Which of the crystals that contain nitrogen reaches a given effective hole mass

The runs below search 12 crystals that contain nitrogen for one whose effective hole mass is 0.561 mₑ, allowing 0.050 mₑ either way. Each run covers one candidate and uses RPBE in VASP 6.6.1. Before these calculations, all structures were relaxed with a different method, PBEsol. For each candidate, the minimum direct gap is already known from previous calculations. These values are listed below.

| candidate | minimum direct gap (eV) |
|---|---|
| YSc2Al2N5 (R-3m) | 1.452 |
| Sc5InN6 (C2/m) | 0.987 |
| NaTiCuN2 (P-4m2) | 1.467 |
| YSc2Ga2N5 (R-3m) | 1.626 |
| YSc2In2N5 (R-3m) | 1.879 |
| MgSiN2 (Pna2_1) | 4.617 |
| Y6ScGaN8 (C2/m) | 0.683 |
| Sc3In2N5 (Immm) | 1.117 |
| YAlN2 (P3m1) | 2.665 |
| CsTiCuN2 (P-4m2) | 1.097 |
| Sc5GaN6 (C2/m) | 0.838 |
| KTiCuN2 (P-4m2) | 1.378 |

Earlier results for crystals that contain nitrogen show that those with a larger minimum direct gap mostly have a larger effective hole mass. This guides the choice of candidates. First, Sc5GaN6 is calculated. Its effective hole mass is 0.431 mₑ. To bring the result up, the search picks a crystal with a larger minimum direct gap: CsTiCuN2 (1.097 eV). It gives 1.367 mₑ. Drawing a straight line through the last two points gives a minimum direct gap of roughly 0.874 eV for the target, and the nearest remaining candidate, Sc5InN6 (0.987 eV), yields 0.524 mₑ. With this result the search is complete. It took three runs in total.